Choice of biaxial strain in the (100) plane for a target density of Cd4HgTe3Se2 (Imm2)

Target: a density of 6.15 g/cm³ for Cd4HgTe3Se2 (Imm2), within 0.01 g/cm³. The biaxial strain in the (100) plane is varied, and each run is calculated with PBEsol in VASP. Results can be obtained for -1, -0.5, 0, +0.5 and +1 %, but not for intermediate or other settings.

The first run, at 0 %, gives 6.22 g/cm³. Because stretching a crystal usually lowers its density, a value that is too high points to the next setting, +1 %. It gives 6.15 g/cm³. With the target of 6.15 g/cm³ met within tolerance, no further run is needed. The search took two runs.